At what shear strain between [0001] and [11-20] does the minimum direct gap of CdSe (wurtzite) reach 1.209 eV, to within 0.005 eV? We answer this with calculations using LAK in VASP 6.6.1. Calculations are possible at 0, +2.25, +4.5 and +6.75 %, but not at any setting in between.

A first run at +6.75 % yields 1.166 eV.
At the extreme setting the value is too low. With no setting further out to try, the search has to continue on the opposite side, and +2.25 % is the next candidate. Its result is 1.243 eV.
A linear estimate from the last two runs puts the target at about +4.2 %. The nearest setting we can use is +4.5 %, giving 1.207 eV.
As this falls within the tolerance, we stop the search, having made three runs in total.